Finding the share of Sn replaced by Tl that gives SnO (P4/nmm) a chosen density of states near the Fermi level

Here the task is to find the share of Sn replaced by Tl that brings the density of states near the Fermi level of SnO (P4/nmm) to 0.11 states/eV per atom, with a tolerance of 0.01 states/eV per atom. The runs are done with OFR2 in VASP 6.6.1. These values rest on structures that had already been relaxed, using r2SCAN+rVV10 rather than the present method. For this question I work with the settings 0, 5, 12.5 and 25 % only, because those are the ones at which a run can be done.

To start, I take 5 % and get 0.08 states/eV per atom. That is too low, and a single run does not tell me which way to go, so I try 12.5 % next. This gives 0.11 states/eV per atom. That meets the target 0.11 states/eV per atom within the tolerance, and I stop.